**Tuning the volume per atom of Sr2HfTiO6 (P4/mmm) by pressure**

The target is a volume per atom of 12.91 Å³ for Sr2HfTiO6 (P4/mmm), with a tolerance of 0.02 Å³. The setting varied is the pressure. Each run uses PBE in VASP. The set of possible settings was limited to 0, 1.5, 3, 4.5 and 6 GPa.

At 0 GPa, the calculation yields 13.26 Å³. The value obtained so far is too high. Since pressure lowers the volume per atom, the search moves to 1.5 GPa. This run gives 13.14 Å³. The last two runs suggest, on a straight line, a setting of about 4.4 GPa. The closest available choice is 4.5 GPa, which gives 12.92 Å³. The result is within the tolerance. No further runs are needed.